This search looked for the biaxial strain in the (0001) plane that brought the mean nearest-neighbour distance of HfSnSe2S2 (P3m1) to 2.5764 Å, with a tolerance of 0.0020 Å, using PET-MAD-S 1.6+D3(BJ) in UPET 0.3.1. The set of settings at which runs could be made was restricted to -4.5, -3, -1.5 and 0 %.

The first run, at 0 %, gave 2.6034 Å.
Because stretching a crystal usually moves its atoms apart, a result that was too high indicated which side to search next. The workflow ran -3 % and obtained 2.5768 Å.
The result lay close enough to the target of 2.5764 Å, so the search stopped here.